What pressure gives YGaInN3 (C2/m) the mean nearest-neighbour distance we want?

At which pressure does the mean nearest-neighbour distance of YGaInN3 (C2/m) reach 2.1708 Å, give or take 0.0020 Å? Calculations with PBEsol in VASP can answer that. Only 0, 3, 6 and 12 GPa are available as settings for the runs.

At 0 GPa, the first calculation comes out at 2.1844 Å. Physics gives a clear hint here, since pressure usually brings the atoms closer together. As the value so far is too high, the next step is 6 GPa, which yields 2.1677 Å. The results at 0 GPa and 6 GPa fall on either side of the target, so we try 3 GPa, between the two. It gives 2.1760 Å. No setting hits the target. The target of 2.1708 Å lies between the results for 3 GPa and 6 GPa, two neighbouring settings, yet neither comes within the tolerance. The closest is 6 GPa, at 2.1677 Å. A straight line between the two results would reach the target at about 4.9 GPa.